Among 12 crystals of space group I-42d, a crystal with a linear thermal expansion coefficient at 300 K within 0.20 ×10⁻⁶/K of 16.74 ×10⁻⁶/K is sought. Each candidate is calculated in turn with PET-OMAD-S, using UPET 0.3.1.

Earlier calculations give the Debye temperature for every candidate, as shown in the following table.

```
candidate  elastic Debye temperature (K)
AlCuTe2                            222.7
TlCuSe2                            183.0
GaCuTe2                            214.9
GaCuS2                             349.1
BeSnSb2                            234.7
InCuSe2                            215.3
CuBS2                              538.6
CdGeAs2                            247.0
LiGaTe2                            169.2
GaAlN2                             707.8
ScInN2                             388.7
GaCuSe2                            264.9
```

For crystals of space group I-42d, earlier results indicate that the linear thermal expansion coefficient at 300 K is mostly smaller where the Debye temperature is higher. The choice of candidates follows this.

The search begins with AlCuTe2. Its linear thermal expansion coefficient at 300 K is 6.84 ×10⁻⁶/K. The value is too low, so we turn to LiGaTe2, whose Debye temperature is lower at 169.2 K. Its result is 16.65 ×10⁻⁶/K. The crystal matches the target value 16.74 ×10⁻⁶/K within the tolerance, which ends the search.